The question is which of 9 crystals of space group C2/m reaches a density of 9.73 g/cm³, to within 0.20 g/cm³. Each candidate is calculated separately with PBE, using Quantum ESPRESSO.

For every candidate, the mean atomic mass is already known. It is listed in the table below.

```
candidate   mean atomic mass (u)
Zr5NbN6                    52.76
In2Ni3Bi2                 117.67
Zr2GaSi3                   56.07
YSc2In2N5                  47.85
Na2CO3                     17.66
Li3Ti2SbO6                 27.86
SiGeSn2                    84.53
W2Mo                      154.54
HfV2IrO8                   50.05
```

For crystals of space group C2/m, earlier results give a useful rule: when the mean atomic mass is higher, the density is mostly higher too. The choice below follows this rule.

The first calculation is for Zr5NbN6 and gives 7.37 g/cm³.

This is too low, so the next candidate should have a higher mean atomic mass. We take SiGeSn2, whose mean atomic mass is 84.53 u. It gives 4.90 g/cm³.

Against the expected tendency, SiGeSn2 moved the result away from the target. The mean atomic mass alone does not determine the outcome. The search goes on. To raise the result, we choose a higher mean atomic mass. The candidate W2Mo (154.54 u) gives 16.04 g/cm³.

Linear estimate: a mean atomic mass of about 114.88 u. Nearest candidate left: In2Ni3Bi2, with 117.67 u. Result: 9.81 g/cm³.

This matches the target of 9.73 g/cm³ within the tolerance, so this crystal is the one we are looking for.